**Finding the shear strain ε_xy at which Ir (fcc) reaches a target energy above the undeformed crystal**

In this protocol the shear strain ε_xy is varied until the energy above the undeformed crystal of Ir (fcc), calculated with PBE in the unnamed plane-wave code, matches 9.4 meV/atom within 0.9 meV/atom. The setup permits computations at +0.29, +0.57, +0.86, +1.14, +1.43, +1.71 and +2 %, and no further settings are included in the series.

Starting at +0.86 %, we obtain 3.4 meV/atom. As the current result is too low and the energy rises as the crystal is deformed further, the search continues on the side this indicates, with +1.14 %. That run gives 6.0 meV/atom. Since the previous step was in the right direction but too short, we proceed to +1.43 %, where the result is 9.5 meV/atom. This lies within the tolerance around the target of 9.4 meV/atom, so the search ends here after three runs.